For ZnBeS2 (R3m), the biaxial strain in the (0001) plane is varied until the in-plane stress equals 2.79 GPa within 0.30 GPa. All runs use r2SCAN in VASP 6.6.1. Calculations are possible at -1.6, -0.8, +0.8 and +1.6 % and at no other setting.

First, -1.6 % is tried, giving -3.05 GPa. So far the result is too low. It is known that more stretching needs more tensile stress. The next setting was therefore +0.8 %, which gave 1.45 GPa. A linear estimate from the last two runs puts the target near +1.51 %. The closest setting available is +1.6 %, which gives 2.82 GPa. The target is reached within the tolerance, and the search is stopped.

All runs described above are listed below in the order in which they were made.

| strain (%) | in-plane stress (GPa) |
|---|---|
| -1.6 | -3.05 |
| 0.8 | 1.45 |
| 1.6 | 2.82 |